The task is to find the pressure at which Te (Pm-3m) has a Fermi velocity of 15.94 ×10⁵ m/s, to within 0.03 ×10⁵ m/s. The calculations use LDA in GPAW. The available settings are 0, 1.5, 3 and 4.5 GPa, and no others can be used for a run.

We begin with 0 GPa, which gives 15.73 ×10⁵ m/s.

With the first run at one end of the range giving too low a value, the search can only continue toward the other end. The next step is 1.5 GPa, which yields 15.92 ×10⁵ m/s. Since this lies within the tolerance, we stop here.